I go through 9 crystals of space group I-42m one by one, calculating the formation energy with MACE-MPA-0 in MACE, until one is within 0.10 eV/atom of -0.56 eV/atom.

From earlier calculations I already have the volume per atom of each candidate:

| candidate | volume per atom (Å³) |
|---|---|
| LaYGa2O6 | 11.7 |
| SrZrAl2O6 | 10.5 |
| SrTiAl2O6 | 10.3 |
| LaSc2BiO6 | 13.4 |
| Mg2GaCuTe4 | 31.5 |
| NaMn2InTe4 | 35.7 |
| SrHfAl2O6 | 10.4 |
| BaCaRu2O6 | 12.7 |
| LiHf2SbO6 | 13.1 |

I go by a trend from earlier results for crystals of space group I-42m: the ones with a larger volume per atom mostly also have a higher formation energy.

Run 1 is SrTiAl2O6, giving -2.94 eV/atom. Too low, so next a crystal with a larger volume per atom: Mg2GaCuTe4, at 31.5 Å³. It gives -0.58 eV/atom. This is the crystal sought. Search finished after two runs.